In this example we search for a value of the strain along [100] under uniaxial stress. At that value, the mean nearest-neighbour distance of NaAlTe2 (I4/mcm) should be 2.8344 Å, give or take 0.0008 Å. We use PBE+D4 in VASP for every run. Keep in mind that only a few settings are available. They are 0, +1.5, +3 and +4.5 %.

At 0 %, the first calculation yields 2.8361 Å. The first run sat at one end of the range of settings, and its result came out too high. That leaves settings on one side only. The next run, at +1.5 %, gives 2.8340 Å.

This value lies within the tolerance. The search ends after two runs. We can also estimate the exact setting. Interpolating between the runs, exactly 2.8344 Å is reached at about +1.21 %.